At which biaxial strain in its plane does the film height of HfSn2Se5S (single layer) come to 3.30 Å, within 0.01 Å? We find out with PBEsol in VASP 6.6.1. We restrict the search to the settings we can compute, which are -1.5, -0.75, 0, +0.75 and +1.5 %.

The search starts at 0 %, with a result of 3.28 Å. The value is too low. One run does not show which way to go, so we try −1.5 %. It gives 3.33 Å. Fit a straight line to the last two points. It predicts the target at about −0.60 %. At −0.75 %, the nearest setting, we obtain 3.30 Å. This lies within the tolerance of the target, so the search ends.